Finding the biaxial strain in the (001) plane at which Ni2Cu5 (C2/m) reaches a chosen density

Our question concerns Ni2Cu5 (C2/m): what biaxial strain in the (001) plane brings its density to 9.283 g/cm³, give or take 0.010 g/cm³? To find out, we run PET-OMat-S calculations in UPET. The set of possible settings is fixed: runs can be made at -3, -2, -1 and 0 %, but not at any other value.

The first calculation, at 0 %, yields 9.034 g/cm³. Our current result is too low, and we know that stretching a crystal usually lowers its density. This tells us which side of the range to search, and the next run, with -2 %, gives 9.202 g/cm³.

Fitting a straight line through the last two runs, we expect the target at about -3.0 %, so the next run is at -3 %, the nearest possible setting. It gives 9.283 g/cm³. The result is within the accepted tolerance, so we can stop.